Which of 12 crystals of space group P3m1 that contain sulfur has a shear modulus of 18 GPa, within 1 GPa? The shear modulus is calculated with rVV10 in the unnamed code, one candidate at a time. Earlier calculations give the mean nearest-neighbour distance for every candidate, as shown in the following table.

```
candidate,mean nearest-neighbour distance (Å)
HfSnSe2S2,2.6485
Sn4Se7S,2.7402
TiSnSeS3,2.5532
W3MoSe2S6,2.4625
Pt4SeS3O4,2.2626
Ga3InS4,2.4243
TaMoTe2S2,2.5871
HfSnSeS3,2.6178
TiSnSe2S2,2.5868
InGe2BiS5,2.6505
Ga4TeSeS2,2.4785
ZrSnSeS3,2.6277
```

Since earlier results for crystals of space group P3m1 that contain sulfur mostly pair a larger mean nearest-neighbour distance with a lower shear modulus, the candidates are chosen accordingly. The first candidate is W3MoSe2S6, with a shear modulus of 37 GPa. Above the target, the search moves to a larger mean nearest-neighbour distance and takes Sn4Se7S (2.7402 Å). This gives 17 GPa. With a result inside the tolerance, this is the crystal sought, found after two runs.